**Tuning GaIn2As2P (Immm) to a chosen mean nearest-neighbour distance by varying the pressure**

For GaIn2As2P (Immm), we look for the pressure at which the mean nearest-neighbour distance comes to 2.684 Å within 0.002 Å. All runs use PET-OMat-S and are done in UPET. Runs can be done at 0, 1, 2 and 4 GPa, but not at any setting in between or beyond.

The first run, at 0 GPa, gives 2.694 Å. The value we have is too high, and we know that pressure usually brings the atoms closer together. That points us to 2 GPa. This run gives 2.673 Å.

A straight line through the last two runs reaches the target at about 1.0 GPa. The nearest available setting is 1 GPa, which gives 2.683 Å. That is close enough to the target of 2.684 Å, so the search ends after three runs.